For MoP (WC type), the share of P replaced by C giving a lattice parameter a of 2.9187 Å within 0.0200 Å is located with OFR2 calculations in VASP. Calculations can be carried out only at 0, 33.3, 66.7 and 100 %.

The calculation at 0 % yields 3.2272 Å. With the end of the range already tried and found too high, the remaining settings all lay on one side. Of these, 66.7 % was chosen next. It gave 3.0362 Å. Continuing in the same direction, a run at 100 % gives 2.9076 Å. Since the target is reached within the tolerance, the search is complete. Interpolating between the runs, a value of exactly 2.9187 Å is expected at about 97.1 %.